NaI (rock salt): finding the share of Na replaced by K that gives a chosen Poisson's ratio

The aim here is to find the share of Na replaced by K that gives NaI (rock salt) a Poisson's ratio of 0.2884, within 0.0002. I ran the calculations with PBEsol in Quantum ESPRESSO. The available settings are 0, 25, 50, 75 and 100 %. No runs are possible between or beyond these values.

My first run was at 75 %. It gave 0.2880. The value is too low, and one run alone does not show the direction. A second run at 50 % gave 0.2850. Wrong direction. On the other side, at 100 %, I got 0.2885. Since this lies within the tolerance, no further runs were needed. The search took three runs in total. Exactly 0.2884 would be reached at about 95.0 %, by interpolation between the runs.